At which biaxial strain in the (0001) plane does SiGe5N8 (R-3m) reach a band gap of 2.10 eV, within 0.06 eV? Runs with PBE+D3(BJ) in GPAW 26.7.0 answer this. Before this step, each structure was relaxed with PBEsol. We can compute at 0, +1, +2 and +3 %, and at no setting in between.

The first calculation, at +1 %, returns 2.21 eV. The value is above target. To find the direction, a second run at 0 % gives 2.24 eV. Wrong direction. Switching to +2 % gives 1.93 eV. +1 % and +2 % are adjacent settings whose results enclose 2.10 eV. Neither is within tolerance, so the search stops without a match. +1 % is nearer, at 2.21 eV. By linear interpolation the target would be reached at about +1.4 %.